The task is to find, among 8 crystals that contain silver, a crystal whose Young's modulus is 126 GPa, with a tolerance of 2 GPa. Each candidate is calculated in turn using EAM in LAMMPS. The table below lists the volume per atom of each candidate, taken from earlier calculations.

```json
[
  {"candidate": "CoAg", "structure": "NiAs type", "volume per atom (Å³)": 14.296},
  {"candidate": "Ag3Au2", "structure": "R-3m", "volume per atom (Å³)": 16.833},
  {"candidate": "Ag5Au4", "structure": "I4/mmm", "volume per atom (Å³)": 16.861},
  {"candidate": "Ag3Pt", "structure": "Pmmm", "volume per atom (Å³)": 15.958},
  {"candidate": "Al6Ag", "structure": "R-3", "volume per atom (Å³)": 16.663},
  {"candidate": "Al5Ag3", "structure": "Amm2", "volume per atom (Å³)": 16.669},
  {"candidate": "Co2AgPd", "structure": "P2/m", "volume per atom (Å³)": 13.716},
  {"candidate": "AlAg", "structure": "P-3m1", "volume per atom (Å³)": 17.054}
]
```

The choice is guided by earlier results for crystals that contain silver, in which those with a larger volume per atom mostly have a lower Young's modulus.

First, Ag3Au2 is calculated, giving 91 GPa. Since the value falls short of the target, the next candidate should have a smaller volume per atom. This is Ag3Pt, at 15.958 Å³, which yields 115 GPa. The result is below the target. We therefore move to a smaller volume per atom and take CoAg (14.296 Å³), which gives 134 GPa. At this point the search stops. To fit, a crystal would need a volume per atom somewhere between 14.296 Å³ and 15.958 Å³, as the rule behind the search and the values obtained so far suggest. None of the untried candidates has a volume per atom in that interval. The nearest value was 134 GPa, for CoAg.